## Which uniaxial strain along z gives Be2C (Fm-3m) the wanted pressure

The question is at which uniaxial strain along z the pressure of Be2C (Fm-3m) reaches -2.20 GPa, within 0.40 GPa. I answered it with PBE calculations in the unnamed code. The set of possible settings is fixed: -2.5, -2, -1.5, -1, -0.5, +0.5, +1, +1.5, +2, +2.5 and +3 %.

The first run, at -1 %, gives 2.06 GPa. So far the value is too high. The next setting follows from the fact that stretching a crystal lowers the pressure in it, which points to -0.5 %. Its result is 1.02 GPa. Linearly, the last two runs point to about +1.05 %. The nearest setting is +1 %, and the calculation there gives -1.97 GPa. That is within the tolerance, so the search stops here.